Our task concerns SnTeSe (P6_3mc). We look for the pressure at which its mean nearest-neighbour distance is 2.9359 Å, within 0.0010 Å. The calculations use vdW-DF-C09 and run in SIESTA. Keep in mind that only a few settings are available. They are 0, 0.5, 1 and 1.5 GPa.

Our starting point is 0.5 GPa. There the calculation gives 2.9513 Å.

The current value is too high. Here the physics helps, since pressure usually brings the atoms closer together. The next setting is therefore 1.5 GPa. It gives 2.9366 Å. This value lies within the tolerance. The search ends after two runs.